We sought, among 10 point defects in crystals that contain titanium, a crystal with a defect formation energy of 3.66 eV to within 0.20 eV. Candidates were calculated one after another with PBEsol using GPAW.

For each candidate, the outward shift of the neighbours is already available from earlier calculations and is given in the table below.

| candidate | crystal structure | defect | mean outward shift of neighbours (Å) |
|---|---|---|---|
| RbKTiCl6 | F-43m | K-on-Rb antisite, cell of 36 atoms | -0.023 |
| Ti2TaAl5 | P4/mmm | Al vacancy (next to 8 Al and 4 Ti), cell of 31 atoms | -0.017 |
| ZrTi3P2Te4 | – | P vacancy (next to 4 Ti and 2 Zr), sheet, cell of 19 atoms | 0.036 |
| HfTiMo2N2 | Pm | Mo-on-Hf antisite, cell of 24 atoms | -0.040 |
| TiSiGe | F222 | Ti vacancy (next to 6 Ge and 4 Si), cell of 35 atoms | -0.049 |
| TiC | rock salt | C vacancy, cell of 31 atoms | 0.078 |
| Ti4AlGaC2 | P-6m2 | Ti-on-Al antisite, cell of 32 atoms | 0.004 |
| TiTaSiGe | Pmm2 | Ti-on-Ta antisite, cell of 32 atoms | -0.017 |
| TiAlGa | I4_1md | Al vacancy (next to 2 Al, 4 Ga and 6 Ti), cell of 23 atoms | -0.041 |
| TiRuTe | half-Heusler | Ru-on-Te antisite, cell of 24 atoms | -0.103 |

Earlier results establish a tendency within point defects in crystals that contain titanium: those with a larger outward shift of the neighbours mostly have a lower defect formation energy. The candidates were chosen with this in mind. The search started with the Al vacancy in Ti2TaAl5, whose defect formation energy comes out as 2.13 eV. The value lies below the target. The next candidate, the Ti vacancy in TiSiGe, has a smaller outward shift of the neighbours of -0.049 Å and gives 3.72 eV. The target is met by the Ti vacancy in TiSiGe, which gives 3.72 eV.